At which pressure does the density of FeBN2 (P-3m1) come to 4.348 g/cm³, within 0.030 g/cm³? Calculations with rev-vdW-DF2, carried out in VASP, are used to answer this. Only the settings 0, 2, 4 and 8 GPa are available for the runs.

The initial calculation at 0 GPa yields 4.042 g/cm³.

The result so far is too low, and since pressure raises the density, the setting 4 GPa is the appropriate next step. It gives 4.348 g/cm³.

This lies within the tolerance of the target value, and no further runs are needed.